Which of 13 crystals of space group R3m has a mean nearest-neighbour distance of 1.856 Å, within 0.040 Å? The mean nearest-neighbour distance is calculated with vdW-DF-C09 in SIESTA, one candidate at a time. Known values of mean atomic mass for all candidates are given below.

| candidate | mean atomic mass (u) |
|---|---|
| SiSn3 | 96 |
| AlInTeSe2 | 85 |
| NbSeS | 68 |
| GaBSbN | 54 |
| In2PN | 69 |
| Ga2In2AsP3 | 67 |
| AlBSbN | 43 |
| AlInSbAs | 85 |
| Hg4SnTeSe4 | 136 |
| ZnGeO3 | 37 |
| InBSbN | 65 |
| BiAs | 142 |
| Ta5AlSiC3 | 100 |

Among crystals of space group R3m, those with a higher mean atomic mass have mostly had a larger mean nearest-neighbour distance in earlier results, and the search uses this as a guide.

1. The calculation for InBSbN, chosen first, gives a mean nearest-neighbour distance of 1.905 Å.
2. This is above the target, so the next candidate has a lower mean atomic mass: GaBSbN, with a mean atomic mass of 54 u. It gives 1.865 Å.

This lies inside the tolerance, which identifies this crystal as the one sought.